The question was at which thickness of a hydrogen-capped film with (11-20) faces the minimum direct gap of GeSiC2 (R3m) would come to 3.9 eV, with a tolerance of 0.1 eV. Calculations with HSE06@PBE in GPAW were used to answer it. Before these calculations, the structures were relaxed with PBEsol. Runs were limited to 4.7, 6.3, 7.9 and 9.5 Å, and the answer was sought among these settings only.

We started at 9.5 Å, which gave 3.1 eV. The first result, obtained at the end of the available range, was too low. Only one direction was left to search, and 7.9 Å was tried next. It gave 3.2 eV. The change was in the right direction but too small, so we went on to 6.3 Å and obtained 3.5 eV. Going further in the same direction, we ran the calculation at 4.7 Å and obtained 3.9 eV. This met the requirement, and no further runs were made.

The table below lists all runs described above, in the order in which they were made.

| thickness (Å) | minimum direct gap (eV) |
|---|---|
| 9.5 | 3.1 |
| 7.9 | 3.2 |
| 6.3 | 3.5 |
| 4.7 | 3.9 |